## The density of states near the Fermi level of SrNb2C2 (P2/m) as a function of biaxial strain in the (010) plane, and where it meets the target

To see at which biaxial strain in the (010) plane SrNb2C2 (P2/m) attains a density of states near the Fermi level of 0.59 states/eV per atom, within 0.01 states/eV per atom, we run a sequence of calculations with LDA in VASP. The crystal structures were relaxed beforehand with r2SCAN. We should keep in mind that runs can only be made at the following settings: -2, -1, 0, +1 and +2 %.

At 0 %, the starting point, the result is 0.54 states/eV per atom. We are too low, but one run does not show which direction raises the value. A second run at +1 % gives 0.59 states/eV per atom. That lies within the tolerance of the target, so the search ends here.